**Selecting among crystals that contain tantalum by mean nearest-neighbour distance**

Among 9 crystals that contain tantalum, we look for one with a mean nearest-neighbour distance of 2.223 Å, to within 0.030 Å. Candidates are calculated one after another with PET-OMat-S in UPET. Each candidate comes with its mean atomic mass, which is already known:

<table>
<tr><th>candidate</th><th>structure</th><th>mean atomic mass (u)</th></tr>
<tr><td>Ta2CuRu</td><td>P4mm</td><td>132</td></tr>
<tr><td>TaAgW2</td><td>Cmm2</td><td>164</td></tr>
<tr><td>KBaTa2O6</td><td>Fm-3m</td><td>63</td></tr>
<tr><td>Ta2PtWSiGe3</td><td>Pm</td><td>123</td></tr>
<tr><td>TiTa3NbC5</td><td>Imm2</td><td>74</td></tr>
<tr><td>Ta2W</td><td>P-3m1</td><td>182</td></tr>
<tr><td>Ta3W2MoN6</td><td>P3</td><td>91</td></tr>
<tr><td>Ta5Ge3</td><td>P6_3/mcm</td><td>140</td></tr>
<tr><td>ScTaO4</td><td>P2_1/c</td><td>48</td></tr>
</table>

Guide for the search: in earlier results for crystals that contain tantalum, a higher mean atomic mass mostly came with a larger mean nearest-neighbour distance.

First comes Ta2W, whose mean nearest-neighbour distance is 2.803 Å.

The value exceeds the target. A crystal with a lower mean atomic mass is next, TiTa3NbC5 with 74 u, and it gives 2.215 Å.

This crystal is the one sought, and the search ends.